Screening of crystals of space group P4_32_12 for mean nearest-neighbour distance

Which of 8 crystals of space group P4_32_12 has a mean nearest-neighbour distance of 3.33 Å, within 0.05 Å? The mean nearest-neighbour distance is calculated for one candidate at a time with MACE-MPA-0 in MACE. The candidates, with their known mean atomic mass:

| candidate | mean atomic mass (u) |
|---|---|
| Ag2S | 82.60 |
| Sn | 118.71 |
| Ge | 72.63 |
| SiO2 | 20.03 |
| C | 12.01 |
| Si | 28.09 |
| Cu2S | 53.05 |
| Ba3Sn2 | 129.88 |

Earlier results for crystals of space group P4_32_12 show that those with a higher mean atomic mass mostly have a larger mean nearest-neighbour distance, which guides the choice of candidates.

Ag2S is taken first and gives 2.57 Å. Since the value is too low, Ba3Sn2 follows, with its higher mean atomic mass of 129.88 u. The result is 3.34 Å. This meets the target of 3.33 Å within the tolerance, so the crystal is the one looked for.